Target: a volume per atom of 24.059 Å³ for InBSb2 (P3m1), within 0.200 Å³. Setting varied: pressure. Each run is calculated with PBEsol in the unnamed code. Calculations can be performed at 0, 1.5, 3 and 6 GPa only.

The first run, at 0 GPa, gives 25.238 Å³. The result is too high, and because pressure lowers the volume per atom, the search moves to 3 GPa. This run gives 24.013 Å³. The result matches the target 24.059 Å³ within the tolerance, so no further runs are needed. By interpolation, the setting for exactly 24.059 Å³ is about 2.89 GPa.